Goal: find the biaxial strain in the (11-20) plane at which the strain normal to the plane of AgPd (P3m1) reaches 1.3 %, within 0.3 %. We run PBE calculations in VASP. The only settings we can calculate are -2.4, -1.2, +1.2 and +2.4 %.

The run at +1.2 % gives -1.1 %. The value so far is too low. Since a crystal that is stretched in a plane usually gets thinner across it, the next run moves to -2.4 %, which gives 3.2 %. The linear estimate from the last two runs points to -0.8 %. We run at -1.2 %, the closest setting we have, and get 1.4 %. The value is close enough to 1.3 %, so the search closes after three runs.